# InAg9SnBi (P3m1): mean nearest-neighbour distance against biaxial strain in the (0001) plane

At which biaxial strain in the (0001) plane does the mean nearest-neighbour distance of InAg9SnBi (P3m1) reach 2.9634 Å, within 0.0010 Å? Calculations with PET-MAD-S 1.6 in UPET answer this. The settings available for runs are -1, 0, +1 and +2 %, and no others.

The first run, at 0 %, gives 2.9615 Å. Too low so far. To find the direction, we try +1 %. The result is 2.9539 Å. That step was in the wrong direction. A run on the other side, at -1 %, gives 2.9663 Å. The search ends without a match. Settings -1 % and 0 % are neighbours, and 2.9634 Å falls between their results. Neither lies within the tolerance. Closest is 0 %, which gives 2.9615 Å. Interpolating between the two results gives about -0.4 %.